Matching a target density within a set of crystals that contain cobalt

Which of 12 crystals that contain cobalt has a density of 15.50 g/cm³, within 0.20 g/cm³? Candidates are calculated one after another with PET-OMAD-S, run in UPET 0.3.1.

Each candidate's mean atomic mass is known from the start. The values are as follows.

| candidate | mean atomic mass (u) |
|---|---|
| LuCo3B2 (P6/mmm) | 62 |
| MgCo6Ge6 (P6/mmm) | 63 |
| AlCoCu2 (P4/mmm) | 53 |
| InCo2Sb (C2/m) | 89 |
| CoMo (P4/mmm) | 77 |
| CoAsO3 (P4mm) | 36 |
| CoPdSbAs (Pmm2) | 91 |
| Ta2Co (I4/mcm) | 140 |
| CoIrSi2 (P2_1) | 77 |
| CoNi2PtSi4 (Pm) | 60 |
| Al2CoNi (P4/mmm) | 43 |
| Na2LiCo3O6 (C2/m) | 27 |

Earlier results for crystals that contain cobalt show that those with a higher mean atomic mass mostly have a higher density. This was used to guide the choice.

A first calculation, for Na2LiCo3O6, gives 5.07 g/cm³. The result is too low, so a crystal with a higher mean atomic mass is taken next: Ta2Co, with 140 u. It gives 15.46 g/cm³. This crystal is the one sought, and the search ends.